### Finding a wanted maximum zone-centre phonon frequency without LO shift among crystals that contain magnesium

We search 14 crystals that contain magnesium for one with a maximum zone-centre phonon frequency without LO shift of 215 cm⁻¹, within 20 cm⁻¹. Each candidate is calculated in turn with MACE-MPA-0 in MACE. Here are the bulk moduli of the candidates, from calculations done before.

| candidate | structure | bulk modulus (GPa) |
|---|---|---|
| La2MgHfO6 | R3 | 104.05 |
| MgHfTa2O8 | P2 | 158.19 |
| Mg2Cd6Se5S3 | Cm | 43.38 |
| Mg4Se3S5 | P1 | 46.42 |
| Mg2Hf | cubic Laves | 74.01 |
| Mg2ZnCdO4 | P4/mmm | 145.68 |
| Mg14InSb | P-6m2 | 39.47 |
| Mg2Zn3CdTe6 | P3m1 | 39.82 |
| Mg4SiGeO8 | F-43m | 157.81 |
| MgSc2O4 | R3m | 132.54 |
| CaMg4Zr | P-6m2 | 40.30 |
| MgGeN2 | R3m | 123.06 |
| MgZn2Se3 | Imm2 | 52.43 |
| Mg2Zn3O5 | Cm | 124.35 |

For crystals that contain magnesium, earlier results suggest that the bulk modulus and the maximum zone-centre phonon frequency without LO shift tend to rise together. That helps in choosing which candidate to try.

First we calculate MgZn2Se3 and obtain 270 cm⁻¹. The result is above the target. Next is Mg2Zn3CdTe6, with a lower bulk modulus of 39.82 GPa, which gives 264 cm⁻¹. We need a lower value, so we choose Mg14InSb with its lower bulk modulus of 39.47 GPa. It gives 218 cm⁻¹. The search ends here, since this crystal is the one sought.